Which of 13 crystals that contain bromine has a maximum zone-centre phonon frequency without LO shift of 585.14 cm⁻¹, within 20.00 cm⁻¹? The maximum zone-centre phonon frequency without LO shift is calculated for one candidate at a time with PBE+D3(BJ) in Quantum ESPRESSO.

The candidates and their known mean atomic masses:

```
candidate          structure  mean atomic mass (u)
BeBr2                   Ibam                  56.3
InBrO                   Pmmn                  70.2
LiAlBr4                 Cmmm                  58.9
Sn2I3Br                 P3m1                 116.3
ZnCdI2Br2               Pmm2                  98.6
Al2Se2BrCl              Pmm2                  54.5
CdHgBr4                P-4m2                 105.4
RbCaBr3     cubic perovskite                  73.1
RbPbBr3     cubic perovskite                 106.5
AuBr                P4_2/ncm                 138.4
RbCdBr3     cubic perovskite                  87.5
MgIBr                   P3m1                  77.0
LiInBr4                 Cmmm                  73.6
```

Earlier results for crystals that contain bromine show that those with a higher mean atomic mass mostly have a lower maximum zone-centre phonon frequency without LO shift. This guides the choice. The first candidate is Sn2I3Br, with a maximum zone-centre phonon frequency without LO shift of 154.05 cm⁻¹. Since the value falls short of the target, we pick BeBr2, with a lower mean atomic mass of 56.3 u. Its result is 591.00 cm⁻¹. This is the crystal the search was looking for. It took two runs.